**Density of YTaO4 (P-4m2) as a function of pressure**

We seek the pressure at which YTaO4 (P-4m2) has a density of 8.06 g/cm³, to within 0.02 g/cm³. The density is calculated with MACE-MPA-0 using MACE. Consider only 0, 3, 6 and 9 GPa, since runs at any other setting are not possible here.

We begin at 0 GPa and obtain 7.91 g/cm³. The current result is too low. It is known that pressure raises the density. The search therefore moves to 6 GPa, which gives 8.19 g/cm³. A linear estimate based on the last two runs gives about 3.2 GPa. At 3 GPa, the nearest available setting, the result is 8.06 g/cm³. Since this agrees with the target 8.06 g/cm³ within the tolerance, the search stops here.